A search among crystals of space group P4/mmm for a chosen maximum zone-centre phonon frequency without LO shift

The search covered 16 crystals of space group P4/mmm, and the aim was a maximum zone-centre phonon frequency without LO shift of 558.4 cm⁻¹, within 30.0 cm⁻¹. The maximum zone-centre phonon frequency without LO shift was obtained for each candidate in turn with PET-OMAD-S in UPET 0.3.1.

The table below lists the mean nearest-neighbour distance of the candidates, taken from earlier calculations.

```
candidate  mean nearest-neighbour distance (Å)
HfGeN2                                   2.248
Na2BrCl                                  2.890
Ti2AlCu                                  2.725
Pb2TeSe                                  3.144
TeSe3                                    2.860
TaPtSi2                                  2.661
NaScPd2                                  2.814
Re3MoO12                                 1.868
InAlN2                                   2.199
Ti2GeSnS6                                2.508
VMoN2                                    2.095
ZnPtTeSe                                 2.678
Cu2AgAu                                  2.671
HgPtTeSe                                 2.792
TiTa4Mo5                                 2.752
SrCaTi2O6                                2.085
```

Among crystals of space group P4/mmm, a larger mean nearest-neighbour distance had mostly gone with a lower maximum zone-centre phonon frequency without LO shift in earlier results. The choice of candidates followed this trend.

The search began with Ti2GeSnS6, which gave 428.3 cm⁻¹. The value lay below the target. The next candidate therefore had a smaller mean nearest-neighbour distance: HfGeN2, with 2.248 Å, which gave 481.0 cm⁻¹. This was too low, so a crystal with a smaller mean nearest-neighbour distance was taken next: VMoN2, whose mean nearest-neighbour distance was 2.095 Å. It gave 547.6 cm⁻¹. With this, the crystal in question had been found, and the search concluded.